# Finding the share of Pt replaced by Pd that gives CoNiPt2 (Cmmm) its wanted lattice parameter a

At which share of Pt replaced by Pd does the lattice parameter a of CoNiPt2 (Cmmm) reach 5.2957 Å, within 0.0020 Å? Calculations with PBEsol in VASP answer this. Only the settings 0, 25, 50, 75 and 100 % are available for a run, and the search stays within them.

The first run, at 0 %, gives 5.3413 Å. The search starts at the end of the available range, but the value there is too high. As a result, every remaining candidate lies on one side, and 25 % comes next. It yields 5.3349 Å. The last step goes the right way but not far enough, so we move on to 75 %. It gives 5.3105 Å. We continue in the same direction to 100 %, since the last step did not go far enough. The result is 5.2954 Å. That is close enough to the target of 5.2957 Å, and the search ends here.